# Al5GaN6 (P3m1): finding the strain along [0001] under uniaxial stress that gives the wanted transverse strain

Our target is a transverse strain of -0.41 % for Al5GaN6 (P3m1), within 0.05 %. We vary the strain along [0001] under uniaxial stress and calculate each setting with PET-MAD-S 1.6 in UPET. We restrict the search to -2.4, -1.2, +1.2 and +2.4 %, since the setup allows runs at these settings only.

We start at +1.2 % and get -0.22 %.

The current value is too high, and a crystal that is stretched in one direction usually shrinks across it. The next run therefore uses +2.4 % and returns -0.42 %. This lies within the tolerance, and the search closes after two runs.